A series of MACE-MPA-0+D3(BJ) calculations in MACE 0.3.16 was undertaken to establish the biaxial strain in the (0001) plane at which the density of MoSe2 (P6_3/mmc) lies within 0.01 g/cm³ of 6.97 g/cm³. The runs are restricted to -1.5, -0.75, 0, +0.75 and +1.5 %, and no other settings are available.

The initial run was made at 0 % and produced 6.90 g/cm³.

Because stretching a crystal usually lowers its density, a value that is too low indicates which side of the range to pursue. The run at −0.75 % was chosen on that basis and yields 6.97 g/cm³. This lies within the tolerance of the target, and the search is concluded after two runs.